# On the pressure required for a chosen density in Zr2Hf2NbN5 (I4/mmm)

The task is to determine the pressure that brings the density of Zr2Hf2NbN5 (I4/mmm) to 10.35 g/cm³ ± 0.02 g/cm³, by calculations with PET-OMAD-S in UPET 0.3.1. Results can be obtained at 0, 2.5, 5 and 10 GPa, but not at intermediate settings.

The first run, at 0 GPa, gives 10.26 g/cm³.

The current result is too low, and pressure raises the density. This points to 2.5 GPa as the next setting. The run there gives 10.36 g/cm³.

The target was 10.35 g/cm³. This result is within the tolerance, so no further run is needed.

By interpolation between the runs, the value of exactly 10.35 g/cm³ falls at about 2.25 GPa.